At which biaxial strain in the (001) plane does the density of states near the Fermi level of LuCoRh (Imma) reach 1.216 states/eV per atom, within 0.010 states/eV per atom? This is determined by calculations with PBEsol in VASP. No settings other than -3, -1.5, 0, +1.5 and +3 % were considered in the calculations.

First, a run at 0 % is performed, giving 1.058 states/eV per atom. The result lies below the target. To find the direction, a second run is performed at +3 %, which yields 1.217 states/eV per atom. The deviation from the target is within the tolerance. The search was therefore closed. An interpolation between the runs gives about +2.98 % for exactly 1.216 states/eV per atom.